# Screening films with (010) faces for a target ionisation energy

Worked exercise: from a list of 10 films with (010) faces, identify one with an ionisation energy of 6.84 eV, give or take 0.10 eV. The calculations use HSE06@PBE in GPAW and are done one by one. The crystal structures had been relaxed beforehand with PBEsol. From earlier calculations, the band gap of each candidate is already known, as listed below.

| candidate | crystal structure | film | band gap (eV) |
|---|---|---|---|
| KCSN(010) | Pbcm | 6.6 Å | 5.504 |
| AlGa2As2P(010) | Imm2 | 5.9 Å | 0.944 |
| Bi2Se3(010) | Pnma | 4.1 Å | 1.732 |
| LiHC2O2(010) | P-1 | 9.4 Å | 4.467 |
| ZnCd3Se4(010) | Cm | 4.2 Å | 3.115 |
| SiO2(010) | Cc | 8.7 Å | 3.662 |
| SiGeO4(010) | Pc | 14.1 Å | 4.900 |
| Mg3Se2S(010) | Cmc2_1 | 10.8 Å | 3.728 |
| Ge4TeSeS2(010) | Cm | 9.9 Å | 1.112 |
| Ge5Te3S2(010) | Cm | 8.0 Å | 1.187 |

For films with (010) faces, earlier results indicate that the ionisation energy is mostly higher where the band gap is larger. We let this steer the search. Take LiHC2O2(010) first. Its calculated ionisation energy is 7.25 eV. That is too high, so we turn to a crystal with a smaller band gap: Mg3Se2S(010), whose band gap is 3.728 eV. It gives 6.89 eV. This is the crystal that meets the target of 6.84 eV, and we stop after two runs.